## Finding the biaxial strain in its plane that gives CuSnO2 (single layer) the wanted mean nearest-neighbour distance

Using UPET with PET-OMAD-S, I looked for the biaxial strain in its plane at which the mean nearest-neighbour distance of CuSnO2 (single layer) came to 2.016 Å, allowing a deviation of 0.002 Å. Only the settings 0, +0.8, +1.6 and +2.4 % were available for runs, so I could not check anything in between.

At 0 %, the first result was 2.000 Å. Since stretching a crystal usually moves its atoms apart and the current value was too low, the next run went to +0.8 %. That run gave 2.010 Å. From a linear estimate based on the last two runs, the target lay at about +1.28 %. I used +1.6 %, the nearest setting available, and got 2.021 Å. In the end there was no suitable setting. The target of 2.016 Å fell between the results of +0.8 % and +1.6 %, adjacent settings whose values both lay outside the tolerance. The nearer one was +1.6 %, with 2.021 Å, and a linear estimate placed the target near +1.24 %.